A crystal with a chosen elastic constant C33 among crystals of space group P-3m1 that contain tin

Candidates from a set of 15 crystals of space group P-3m1 that contain tin are calculated one at a time with MACE-MPA-0 in MACE 0.3.16, until one shows an elastic constant C33 of 92.8 GPa within 8.0 GPa.

We collect the formation energy of the candidates, taken from earlier calculations, in the following table.

\begin{tabular}{lr}
\hline
candidate & formation energy (eV/atom) \\
\hline
LaCeCu2Sn2 & -0.541 \\
CoCu2Ag3Sn6 & 0.025 \\
Cu2GeSnO4 & -1.030 \\
CuAu5Sn6 & -0.161 \\
Ni6Cu2AuSn3 & -0.126 \\
BaAu2SnO4 & -1.115 \\
Ba2SrSn3O9 & -2.331 \\
CuAu3Sn4 & -0.151 \\
In2Au2Sn & -0.169 \\
CdSnPb4Te6 & -0.390 \\
CdCu2SnO4 & -0.964 \\
CoCu2Pd3Sn6 & -0.269 \\
Ba3Ru2SnO9 & -1.988 \\
Ba3ZrSn2O9 & -2.694 \\
CuPdSn2 & -0.270 \\
\hline
\end{tabular}

We rely on earlier results for crystals of space group P-3m1 that contain tin, in which a higher formation energy mostly accompanies a lower elastic constant C33, to select among the candidates.

The first candidate, CuPdSn2, gives 142.9 GPa. The value exceeds the target, and we choose CoCu2Ag3Sn6, whose formation energy is higher at 0.025 eV/atom. It gives 89.5 GPa. This crystal meets the requirement, and no further candidates need checking.